Calculations with PBEsol+DMFT in w2dynamics were performed for one candidate at a time, to identify which of 9 crystals of three elements has a maximum lasting d-shell moment of 0.53 μB within 0.08 μB. All crystal structures were relaxed beforehand with rev-vdW-DF2. The DMFT results are for the paramagnetic state at 600 K.

Earlier calculations give the following values of the maximum instantaneous d-shell moment for the candidates.

| candidate | max. instantaneous moment of a d shell (μB) |
|---|---|
| VMo3S8 (P-6m2) | 1.81 |
| Ga2NiS4 (C2/m) | 1.40 |
| NbSeS (R-3m) | 1.71 |
| CrNi2Se4 (P-42m) | 1.98 |
| HfVSe4 (P-3m1) | 2.01 |
| Mn2CrSe4 (P-42m) | 3.92 |
| Zn2CrSe4 (P-42m) | 2.68 |
| VSeS (R-3m) | 1.90 |
| CrCu2Se4 (P-42m) | 1.94 |

Among crystals of three elements, a larger maximum instantaneous d-shell moment has mostly gone with a larger maximum lasting d-shell moment in earlier results, and the selection was made accordingly.

First, Zn2CrSe4 was calculated. The result is 2.20 μB.

Too high. Moving to a smaller maximum instantaneous d-shell moment, the next candidate is NbSeS (1.71 μB), which yields 0.16 μB.

Connecting the last two results by a straight line gives a maximum instantaneous d-shell moment of about 1.89 μB for the target. The next candidate, VSeS (1.90 μB), gives 0.48 μB.

VSeS meets the target with 0.48 μB, after three runs.